At which pressure does the density of Zn2GeSbP (P4mm) come to 5.58 g/cm³, within 0.03 g/cm³? The question is addressed by calculations with MACE-MPA-0, carried out in MACE 0.3.16. Because the runs were restricted to 0, 1.5, 3 and 6 GPa, intermediate settings are not considered here.

For the first run, at 0 GPa, the value obtained is 5.26 g/cm³. As the result is too low and pressure raises the density, the search moves to 3 GPa. That run gives 5.58 g/cm³. That value is acceptable, and the search is complete.